Picking a crystal by its formation energy among crystals of space group Pmma

The goal: among 13 crystals of space group Pmma, find a formation energy of -1.3340 eV/atom. Within 0.1000 eV/atom is fine. The formation energy comes from PBE, run in SIESTA 5.4.2, candidate by candidate.

First, the volume per atom of each candidate. These come from earlier calculations.

<table>
<tr><th>candidate</th><th>volume per atom (Å³)</th></tr>
<tr><td>SiSn</td><td>28.159</td></tr>
<tr><td>TaSbO5</td><td>14.496</td></tr>
<tr><td>ZrTaSi4</td><td>15.964</td></tr>
<tr><td>ZrTiGe2</td><td>18.120</td></tr>
<tr><td>TiTaSi4</td><td>14.797</td></tr>
<tr><td>ZnCdPbO4</td><td>14.359</td></tr>
<tr><td>TaNbO4F2</td><td>15.510</td></tr>
<tr><td>ZnCdGeO4</td><td>12.343</td></tr>
<tr><td>TaWSi4</td><td>14.514</td></tr>
<tr><td>ZrTiO4</td><td>13.175</td></tr>
<tr><td>TaNbSi4</td><td>15.223</td></tr>
<tr><td>HfTaSi4</td><td>15.785</td></tr>
<tr><td>SiGe</td><td>22.452</td></tr>
</table>

Earlier results for crystals of space group Pmma show a pattern. Those with a larger volume per atom mostly have a higher formation energy. We use that to pick the next candidate. First candidate: ZrTiGe2. Result: -0.5150 eV/atom. That's above the target. We go for a smaller volume per atom: TaNbSi4, with 15.223 Å³. Result: -0.3406 eV/atom. The result for TaNbSi4 moved away from the target. That goes against the rule of thumb. So the volume per atom isn't all that counts. We keep going. A smaller volume per atom should bring the value down, so we try ZnCdGeO4 (12.343 Å³) and find -1.3616 eV/atom. Good. This is the crystal we wanted.